**Search over share of Gd replaced by Y for a target band gap of GdScO3 (Pnma)**

Calculations (PBEsol, VASP 6.6.1) are used to find at which share of Gd replaced by Y the band gap of GdScO3 (Pnma) equals 3.271 eV, to within 0.030 eV. Only the settings 0, 25, 50, 75 and 100 % are available for calculation.

A first run at 75 % gives 3.506 eV. The value is above the target. A second run at 25 % is made to find the direction and gives 3.350 eV. The value moved toward the target without reaching it. At 0 %, further along, 3.282 eV is obtained. The result lies within the tolerance of the target, so the search was ended after three runs.